To find which of 13 crystals that contain tellurium has an effective electron mass of 0.36 mₑ within 0.01 mₑ, calculations with PBEsol in FLEUR were carried out candidate by candidate. The crystal structures had previously been relaxed with PBE.

For each candidate, the minimum direct gap is known from previous calculations and is shown in the table below.

\begin{tabular}{lrr}
\hline
candidate & structure & minimum direct gap (eV) \\
\hline
Zn2TeSe & P3m1 & 0.4 \\
KInTe2 & I4/mcm & 1.1 \\
ZnCdTe2 & R3m & 0.5 \\
NaLiTe & P4/nmm & 2.2 \\
ZnHg2Te3 & C2 & 0.8 \\
LiInTe2 & I4/mcm & 0.6 \\
Li2Te & antifluorite & 3.0 \\
NaInTe2 & I4/mcm & 0.7 \\
CsNaTe & P4/nmm & 1.3 \\
RbInTe2 & I4/mcm & 1.3 \\
NaCuTe & P4/nmm & 0.5 \\
CdTe & zinc blende & 0.5 \\
NaAgTe & P4/nmm & 0.3 \\
\hline
\end{tabular}

Among crystals that contain tellurium, a larger minimum direct gap has been found in earlier results to go mostly with a larger effective electron mass, and the choice of candidates was guided accordingly. For CsNaTe, the first candidate, the calculation gave 0.26 mₑ. This result is too low, so a candidate with a larger minimum direct gap was taken next: NaLiTe, with a minimum direct gap of 2.2 eV. It gave 0.20 mₑ. The calculation for NaLiTe contradicted the rule of thumb by moving away from the target. Other factors besides the minimum direct gap are therefore involved, and the search was continued. As the value fell short of the target, Li2Te, whose minimum direct gap is larger at 3.0 eV, was calculated next and gave 0.35 mₑ. The result matches the target of 0.36 mₑ, and the search among the crystals was ended.